Which of 14 crystals of three elements has a mean nearest-neighbour distance of 1.9480 Å, to within 0.0300 Å? Calculations with PBEsol in the unnamed code, one candidate at a time, answer this. Below, each candidate is listed with its known mean atomic mass.

\begin{tabular}{lrr}
\hline
candidate & structure & mean atomic mass (u) \\
\hline
Hf3GeO8 & Cmmm & 61.34 \\
MgZnS2 & R3m & 38.45 \\
Si3Sn3N8 & Imm2 & 39.46 \\
Cd5CuO6 & P31m & 60.13 \\
ErWO4 & Cmmm & 69.18 \\
InAu2Sn & P-6m2 & 156.87 \\
SiPbO3 & cubic perovskite & 56.66 \\
CaCdO2 & P4/mmm & 46.12 \\
Ti3SnO8 & Immm & 32.53 \\
NaIO3 & P6\_3 & 39.58 \\
Sc2ZrN3 & P-3m1 & 37.19 \\
GaIn6P7 & R3 & 69.68 \\
Lu4SeS3 & Pm-3m & 109.38 \\
Ce2CuO4 & I4/mmm & 58.25 \\
\hline
\end{tabular}

The choice is guided by earlier results for crystals of three elements, in which candidates with a higher mean atomic mass mostly have a larger mean nearest-neighbour distance.

The first candidate is GaIn6P7, and its mean nearest-neighbour distance comes out as 2.4775 Å. This is above the target, so we move to a crystal with a lower mean atomic mass, namely Ti3SnO8 (32.53 u), which gives 1.9560 Å. The result meets the target of 1.9480 Å, so this is the crystal we wanted.